# Matching a target band gap within crystals of 5 elements

Find one of 9 crystals of 5 elements whose band gap is 2.1 eV, within 0.1 eV. You compute the candidates one after another using LAK in VASP. A separate PBEsol relaxation fixed the crystal structures before this step. The table gives the mean atomic mass, already known, for every candidate.

```
candidate      structure  mean atomic mass (u)
YSc3GaInN6            Cm                    41
InSb2AsTe4Se2       Imm2                   110
In2Sb2Te4SeS        Imm2                   109
SrHfZn2Cd2Sb4       P2/m                   111
Cs4LiV2AgO8           Cm                    55
Y2Sc2AlGaN6           C2                    37
Al2Ga2Bi2SbP          C2                    96
LuYScAlO6             R3                    43
Mg4SiGeSn2N8          P1                    34
```

Earlier results for crystals of 5 elements show that a higher mean atomic mass mostly goes with a smaller band gap. We use this to choose the next candidate.

1. The search begins with LuYScAlO6. The calculation yields a band gap of 5.1 eV.
2. The value is too high. Next is Al2Ga2Bi2SbP, whose mean atomic mass of 96 u is higher, and the result is 0.6 eV.
3. The value is too low. Next is Cs4LiV2AgO8, whose mean atomic mass of 55 u is lower, and the result is 3.5 eV.

The search ends here without a match. The results so far and the rule that guides the search place the mean atomic mass of the wanted crystal between 55 u and 96 u, but none of the untried candidates lies in that range. The closest result is that of Cs4LiV2AgO8, at 3.5 eV.